# Screening crystals that contain lead by linear thermal expansion coefficient at 300 K

Which of these 9 crystals that contain lead has a linear thermal expansion coefficient at 300 K of 14.03 ×10⁻⁶/K, give or take 0.20 ×10⁻⁶/K? We work through them one by one with PBEsol runs in VASP 6.6.1. Each candidate's bulk modulus is known from previous calculations and listed below.

```
candidate,bulk modulus (GPa)
Ca3PbO (Pm-3m),57.09
SrPb (Cmcm),31.41
WPbO4 (I4_1/a),74.60
SrPb3Se4 (Pm-3m),51.15
Sn3PbO8 (Immm),174.77
Sr3PbO (Pm-3m),46.44
Y3PbS4 (Pm-3m),87.56
Ba3PbO (Pm-3m),39.79
Mg4GePb (P4/mmm),45.55
```

Earlier results for crystals that contain lead show that those with a higher bulk modulus mostly have a smaller linear thermal expansion coefficient at 300 K, which helps pick the next candidate.

We started with Sr3PbO. Its linear thermal expansion coefficient at 300 K comes out at 16.20 ×10⁻⁶/K. Since the value exceeds the target, the next candidate is WPbO4, whose bulk modulus is higher at 74.60 GPa. Its result is 14.25 ×10⁻⁶/K. A straight line through the last two results puts the target at a bulk modulus of about 77.78 GPa. Of those left, Y3PbS4 (87.56 GPa) is closest, and it gives 14.09 ×10⁻⁶/K. This one fits 14.03 ×10⁻⁶/K within the tolerance, so the search ends here after three runs.